Control of density in Ta2CrN3 (P-62m) by pressure

This memo describes a search for the pressure at which Ta2CrN3 (P-62m) has a density of 11.768 g/cm³, with a tolerance of 0.020 g/cm³. The calculations use LAK in VASP 6.6.1. Calculations are available only at the following settings: 0, 3, 6, 9 and 12 GPa.

The search begins at 0 GPa, which gives 11.326 g/cm³. The value so far is too low. Since pressure raises the density, the next run uses 6 GPa, which gives 11.554 g/cm³. A linear estimate from the last two runs places the target near 11.6 GPa. The run is therefore made at 12 GPa, the closest available setting, and gives 11.766 g/cm³. This is within the tolerance of the target, and the search ends.